### Candidates among crystals that contain indium for a required band gap

Among 10 crystals that contain indium, a crystal with a band gap of 0.58 eV (tolerance 0.05 eV) is sought. Candidates are calculated one after the other with LDA using Quantum ESPRESSO. Prior to these calculations, all structures were relaxed using r2SCAN.

For each candidate, the mean atomic mass is available in advance, as shown below.

| candidate | structure | mean atomic mass (u) |
|---|---|---|
| ScAl2InO6 | Cm | 30.97 |
| InCuSe2 | I-42d | 84.08 |
| In4AsN3 | Pmm2 | 72.03 |
| AlGa4In3P8 | Pm | 56.13 |
| ScIn3N4 | P3m1 | 55.68 |
| Na3In2CoO6 | C2/m | 37.79 |
| AlGaIn2N4 | Pm | 47.80 |
| Sc3Al2InN6 | Pmm2 | 32.31 |
| Sc6AlInN8 | C2/m | 32.72 |
| GaIn3 | Cmmm | 103.55 |

Among crystals that contain indium, those with a higher mean atomic mass have mostly been found to have a smaller band gap. The choice is guided accordingly.

The first candidate is ScAl2InO6, and its band gap comes out as 2.36 eV. As the value lies above the target, InCuSe2 is selected, having a higher mean atomic mass of 84.08 u. It gives 0.00 eV. By a straight line through the last two points, the target lies near a mean atomic mass of 71.03 u. In4AsN3, with 72.03 u, comes closest and gives 0.00 eV. Since the result is too low, a lower mean atomic mass is required. The candidate ScIn3N4 (55.68 u) gives 0.55 eV. The search is ended here, since this crystal is the one sought. It was found after four runs.